This section finds the pressure at which ReSnSeS3 (P3m1) has a lattice parameter c of 11.5269 Å, within 0.0100 Å. The runs use rVV10 in VASP. The calculations cover only the settings 0, 0.5, 1 and 1.5 GPa.

The first run, at 0 GPa, gives 11.6418 Å.

The next run uses 0.5 GPa and gives 11.5250 Å. This choice follows from the last result, which was too high, and from the fact that pressure usually shortens the lattice parameters.

That is within the tolerance, so no further run is needed.

Interpolating between the runs gives about 0.492 GPa for exactly 11.5269 Å.